Picking one of the crystals of space group P1 by its band gap

Which of these 11 crystals of space group P1 has a band gap of 2.7 eV, within 0.2 eV? To find out, I calculate the band gap for one candidate at a time with LDA in VASP 6.6.1. The mean atomic mass of each candidate is already known and is listed below.

\begin{tabular}{lr}
\hline
candidate & mean atomic mass (u) \\
\hline
BN & 12.4 \\
AlN & 20.5 \\
H3C2ClF4 & 13.8 \\
H3CCl & 10.1 \\
Si16O & 27.4 \\
Si & 28.1 \\
GaIn2SbAs2 & 95.2 \\
CsCaH3 & 35.2 \\
TiSi16 & 29.2 \\
H & 1.0 \\
H6CSO & 7.3 \\
\hline
\end{tabular}

What helps here is that, for crystals of space group P1, earlier results show a higher mean atomic mass mostly going with a smaller band gap. I picked candidates on that basis. First came H. Its band gap came out at 8.4 eV. That is too high, so the next candidate has a higher mean atomic mass: TiSi16, with 29.2 u. It gave 0.0 eV. The linear estimate from the last two results is a mean atomic mass of about 20.1 u. The remaining candidate nearest to that is AlN, at 20.5 u, and it gave 3.8 eV. A linear estimate from the last two results points to a mean atomic mass of about 23.0 u. I took Si16O, the nearest of those left with 27.4 u, and got 0.3 eV. To answer your question: we did not find a match. The rule guiding the search, together with what we have computed, puts the mean atomic mass of the wanted crystal somewhere from 20.5 u to 27.4 u. None of the candidates we have not yet tried lies in that window. The nearest result was that of AlN, with 3.8 eV.